**Transverse speed of sound across crystals that contain iron**

Search among 10 crystals that contain iron for one with a transverse speed of sound of 3.5 km/s, with a tolerance of 0.1 km/s. The transverse speed of sound of each candidate is calculated in turn, with MACE-MPA-0 in MACE.

Below, each candidate with its mean atomic mass, which is known beforehand.

| candidate | structure | mean atomic mass (u) |
|---|---|---|
| MgFeS2O8 | Amm2 | 22.7 |
| FeCoPt | C2/m | 103.3 |
| Al4FeHgS8 | F-43m | 44.3 |
| Fe3As | Cu3Au type | 60.6 |
| ZrFeH2 | Cmmm | 37.3 |
| FeCu3 | Cu3Au type | 61.6 |
| MnFeS2O8 | C2/m | 25.2 |
| Fe2CoNi | P2/m | 57.3 |
| Fe2NiCuPt4 | P4/mmm | 126.8 |
| ZrFe6Si6 | P6/mmm | 45.8 |

Previous data on crystals that contain iron link a higher mean atomic mass to a lower transverse speed of sound in most cases, and that steers which candidate comes next. The search starts with MnFeS2O8, whose transverse speed of sound comes out at 3.0 km/s. Below target, so the next pick is MgFeS2O8, whose mean atomic mass, 22.7 u, is lower. Result: 3.4 km/s. Close enough to 3.5 km/s. This crystal is the one, found after two runs.